Target: a volume per atom of 14.064 Å³, within 0.600 Å³. Candidates: 13 crystals of three elements. Method: PBE in the unnamed plane-wave code, one candidate at a time. Each candidate's mean atomic mass is already known. It is listed below.

```
candidate           mean atomic mass (u)
AlHO2 (Pnma)                          15
In2PN (R3m)                           69
Pt2BC2 (I4/mmm)                       85
Pr2Ni2I (P6_3/mmc)                   105
GaAg6Sb (P-6m2)                      105
CdSO4 (Pmn2_1)                        35
Co3Ni2W2 (I4mm)                       95
SiPbC2 (P3m1)                         65
MnFe2Ni (P2/m)                        56
CdCu3O4 (Pm)                          46
ZrTiO4 (P4/mmm)                       34
HfNbN2 (C2/m)                         75
CrAgTe2 (R3m)                        104
```

In earlier results for crystals of three elements, the mean atomic mass and the volume per atom mostly rise together. A higher mean atomic mass points to a larger volume per atom. This guides the search.

1. We start with In2PN. It gives 21.001 Å³.
2. Above the target, so we move to a lower mean atomic mass. ZrTiO4 has 34 u and gives 10.312 Å³.
3. A straight line through the last two results puts the target at a mean atomic mass of about 46 u. Among those left, CdCu3O4 comes nearest (46 u). It gives 12.452 Å³.
4. By a straight line through the last two points, the target lies at a mean atomic mass near 55 u. We pick MnFe2Ni, with 56 u. It gives 10.870 Å³.
5. The result for MnFe2Ni does not follow the rule of thumb. So mean atomic mass does not explain everything. The search continues. Since the result is too low, the next candidate should have a higher mean atomic mass. We take SiPbC2 (65 u) and get 14.348 Å³.

This is the crystal the search looked for.